**Selecting from crystals of space group C2/m by effective hole mass**

Target: effective hole mass of 2.0 mₑ ± 0.1 mₑ among 8 crystals of space group C2/m. Candidates are calculated one by one with MS2 in VASP. The crystal structures had been relaxed with PBEsol before these calculations.

The candidates and their minimum direct gaps, as found in earlier calculations, are as follows.

```
candidate    minimum direct gap (eV)
Si3GeO8                        4.468
GeSn3O8                        1.264
Zr3GeO8                        2.585
Ba2LaAg5Te6                    1.170
Ba2LaAg5S6                     1.645
Hf3GeO8                        2.685
NaIn2AgS4                      1.473
Sc2O3                          4.398
```

In earlier results for crystals of space group C2/m, minimum direct gap and effective hole mass mostly rise together: a larger minimum direct gap goes with a larger effective hole mass. The next candidate is chosen on that basis.

1. The search starts at Sc2O3, which gives an effective hole mass of 2.5 mₑ.
2. The result is too high. Moving to a smaller minimum direct gap, Hf3GeO8 at 2.685 eV gives 2.0 mₑ.

The result is close enough to 2.0 mₑ, and the search ends with this crystal.